Calculations with r2SCAN in the unnamed code were run to find the biaxial strain in the (11-20) plane that brings the density of HfMo5CN5 (P3m1) to 10.096 g/cm³, within 0.030 g/cm³. For this search, the permitted settings are -4.5, -3, -1.5 and 0 % and no others.

A first run at 0 % results in 9.908 g/cm³. So far the value is too low. Since stretching a crystal usually lowers its density, the next setting lies on the side that corrects this, and -1.5 % gives 10.092 g/cm³. Since the result falls within the tolerance of the target, the search ends.